The lattice parameter a of Sr (fcc) is calculated at several values of share of Sr replaced by Ca with PBE in the unnamed code, until it reaches 3.99 Å to within 0.01 Å. Runs can be carried out at 0, 33.3, 66.7, 83.3 and 100 %, and nowhere in between.

A first run at 100 % yields 3.91 Å. A value below the target from the first run, taken at an end of the range, leaves only one direction open. Next in that direction is 83.3 %, with a result of 3.97 Å. Continuing in the same direction, the next run at 33.3 % gives 4.15 Å. With the target between the values found at 33.3 % and 83.3 %, the next run is made at 66.7 %, giving 4.03 Å. Neither 66.7 % nor 83.3 % gives a result within the tolerance, although the target, 3.99 Å, lies between them. The closer of the pair is 83.3 %, at 3.97 Å. Interpolating linearly between them gives an estimate of about 78 %.

Each calculation mentioned above appears in the following table, ordered as it was run.

| share replaced (%) | a (Å) |
|---|---|
| 100 | 3.91 |
| 83.3 | 3.97 |
| 33.3 | 4.15 |
| 66.7 | 4.03 |